## A search among crystals that contain bismuth for a chosen formation energy

Calculations with r2SCAN+rVV10 in the unnamed code were made one candidate at a time to find which of 16 crystals that contain bismuth had a formation energy of -2.1347 eV/atom, with a tolerance of 0.1000 eV/atom. The table below lists the mean nearest-neighbour distance of the candidates, taken from earlier calculations.

| candidate | structure | mean nearest-neighbour distance (Å) |
|---|---|---|
| LiBiTeO6 | Imma | 2.0038 |
| Ba2NbBiO6 | Amm2 | 2.1384 |
| BiPTe2 | P3m1 | 2.8865 |
| BiAsTe2 | P3m1 | 2.9432 |
| Ba2TaBiO6 | R-3 | 2.1706 |
| Ga3GeBiTe7 | P3m1 | 2.8389 |
| YBiSeO2 | Cmcm | 2.4593 |
| GeBiSbTe4 | R3m | 2.9925 |
| VBiSe4 | P-6m2 | 2.7112 |
| Sc3BiTe2Se4 | Cm | 2.7456 |
| NbPb2BiO6 | Pmm2 | 2.0772 |
| GeBi2Te2S2 | I-4m2 | 2.8776 |
| ScFe2BiO6 | R3 | 2.0021 |
| AuPdSn6Bi2 | C2 | 2.8272 |
| Bi4TeSO4 | Cmmm | 2.5164 |
| BiSbTe2 | P3m1 | 3.0544 |

The selection was guided by earlier results for crystals that contain bismuth, in which the formation energy was mostly higher where the mean nearest-neighbour distance was larger.

Starting with BiPTe2, the calculation gave 0.0391 eV/atom.

The value lay above the target. The next candidate therefore had a smaller mean nearest-neighbour distance: NbPb2BiO6, with 2.0772 Å, which gave -1.8127 eV/atom.

This was too high, so a crystal with a smaller mean nearest-neighbour distance was taken next: ScFe2BiO6, whose mean nearest-neighbour distance was 2.0021 Å. It gave -2.0779 eV/atom.

The crystal examined last was accordingly the one being looked for.